## Exercise: finding a wanted shear modulus among crystals of space group Fmm2 that contain arsenic

The task is to find, among 9 crystals of space group Fmm2 that contain arsenic, a crystal with a shear modulus of 36.9 GPa, within 0.7 GPa. The shear modulus is computed for one candidate after another, using PBE in the unnamed code. We already know the volume per atom for every candidate from earlier calculations. They are collected in the following table.

```
candidate    volume per atom (Å³)
Mg6BiSbAs2                   27.4
Al2Ga2AsP3                   21.5
Al2Ga2SbAs3                  25.1
GaIn3Sb2As2                  31.3
GaIn3As2P2                   26.4
Ga3InAs2P2                   23.6
Al2Ga2Sb3As                  28.3
Ga3InSb2As2                  28.3
Al2Ga2As3P                   22.9
```

Earlier results for crystals of space group Fmm2 that contain arsenic show a trend. Those with a larger volume per atom mostly have a lower shear modulus. We use this to guide the choice.

1. The search begins with GaIn3As2P2, which gives 31.0 GPa.
2. This is too low. So we choose a crystal with a smaller volume per atom: Al2Ga2SbAs3, with 25.1 Å³. It gives 36.7 GPa.

The result agrees with the target 36.9 GPa within the tolerance. The search ends with this crystal after two runs.